**Crystals of three elements: selection by longitudinal speed of sound**

The aim is to find, among 8 crystals of three elements, one with a longitudinal speed of sound of 5.125 km/s to within 0.200 km/s. Candidates are calculated one after another using PBEsol in GPAW 26.7.0. Listed below is the mean atomic mass of each candidate, known before the search.

| candidate | mean atomic mass (u) |
|---|---|
| TiAl5Co (P4/mmm) | 34.53 |
| TlBiO3 (cubic perovskite) | 92.27 |
| Ti3VC4 (Pm-3m) | 30.32 |
| GaInS3 (Cc) | 56.14 |
| LaLuO3 (P-3m1) | 72.38 |
| ZnSnO3 (R32) | 46.42 |
| Hf3InN4 (Pm-3m) | 88.29 |
| Cs5Sr2Sb3 (I4/mmm) | 120.51 |

Among crystals of three elements, a higher mean atomic mass has mostly gone with a lower longitudinal speed of sound in earlier results. The choice of candidate follows this. First in line is Cs5Sr2Sb3. Its calculated longitudinal speed of sound is 2.520 km/s. Since the result falls short of the target, the next candidate is Hf3InN4, with a lower mean atomic mass of 88.29 u. Its result is 5.699 km/s. The last two results, on a straight line, point to a mean atomic mass near 94.11 u. Among the candidates not yet calculated, TlBiO3 (92.27 u) lies nearest and gives 4.357 km/s. The search ended without a match. Based on the results gathered and the rule that guided the search, the wanted crystal was expected to have a mean atomic mass between 88.29 u and 92.27 u, yet none of the untried candidates fell within that range. The closest result was that of Hf3InN4, at 5.699 km/s.